Among 9 crystals of four elements, which one has a band gap of 0.649 eV, within 0.030 eV? I find out with LDA calculations in GPAW with local orbitals, one crystal at a time. All calculations start from structures relaxed with another method, PBEsol. I list the known mean atomic mass for each candidate here.

| candidate | mean atomic mass (u) |
|---|---|
| MgAg2SiTe4 (I-4) | 97.32 |
| Pd2PtSnTe4 (Pm) | 129.63 |
| GaTlTeSe (P4mm) | 120.17 |
| CaGaInTe4 (I-4) | 105.00 |
| CdSn2Pb3Te6 (Cmmm) | 144.75 |
| Zr2SiGeO8 (Cmm2) | 34.26 |
| LiMgPtSn (F-43m) | 86.26 |
| Al3Ga2InAs6 (Pm) | 65.40 |
| BeCd2PbSe4 (Pmm2) | 94.61 |

Among crystals of four elements, earlier results show that a higher mean atomic mass mostly comes with a smaller band gap. So I use the mean atomic mass to decide which candidate to try.

1. Starting with CdSn2Pb3Te6, I find 0.000 eV.
2. This is too low, so I take a crystal with a lower mean atomic mass next: GaTlTeSe, whose mean atomic mass is 120.17 u. It gives 0.000 eV.
3. The result is below the target. I therefore choose BeCd2PbSe4, with a lower mean atomic mass of 94.61 u, and get 0.647 eV.

That fits 0.649 eV within the tolerance, and the search ends after three runs.